## Screening indium-doped crystals by change in volume per atom

Among 10 indium-doped crystals, I looked for one with a change in volume per atom of 2.7 %, within 0.1 %. I calculated the change in volume per atom with PBEsol in the unnamed plane-wave code, one candidate at a time.

Each candidate's distance to the site's neighbours is known from earlier calculations and is given in the following table.

```
candidate,crystal structure,defect,mean distance to neighbours (Å)
Sn3Pb3Se5S,P3m1,"In-doped, cell of 48 atoms",2.944
Ti,hcp,"In-doped, cell of 36 atoms",2.902
GeO2,Pbcn,"In-doped, cell of 24 atoms",2.101
AlAu4,R-3m,"In-doped, cell of 35 atoms",2.897
Fe8Co3Ni,Pm-3m,"In-doped, cell of 24 atoms",2.476
LaSi2,I4_1/amd,"In-doped, cell of 30 atoms",2.546
Sr2AlGa3Au4,C222,"In-doped, cell of 30 atoms",2.761
BaNi2As2O8,R-3,"In-doped, cell of 52 atoms",2.146
MgH2SeO5,C2/c,"In-doped, cell of 36 atoms",2.225
Y3Pt4,R-3,"In-doped, cell of 28 atoms",2.963
```

Earlier results show that, among indium-doped crystals, a larger distance to the site's neighbours mostly goes with a smaller change in volume per atom. This guided which candidate I tried next.

First I calculated In-doped GeO2 and got 5.0 %. The value lies above the target, so I went on to In-doped Sr2AlGa3Au4, whose distance to the site's neighbours is larger (2.761 Å). It gave 1.5 %. A straight line through the last two results puts the target at a distance to the site's neighbours of about 2.535 Å. Of the candidates left, In-doped LaSi2 comes nearest with 2.546 Å, and it gave 1.7 %. That is too low, so I moved to a crystal with a smaller distance to the site's neighbours: In-doped MgH2SeO5, at 2.225 Å. It gave 4.1 %. Following a straight line through the last two results leads to a distance to the site's neighbours of about 2.412 Å. I ran In-doped Fe8Co3Ni, the nearest remaining candidate at 2.476 Å, and obtained 2.4 %. The search ended with no crystal found. From the rule I followed and the values collected so far, I expected the distance to the site's neighbours of the wanted crystal to fall between 2.225 Å and 2.476 Å. No candidate left untried has a distance to the site's neighbours in that interval. Of the crystals I did compute, In-doped Fe8Co3Ni came closest, with 2.4 %.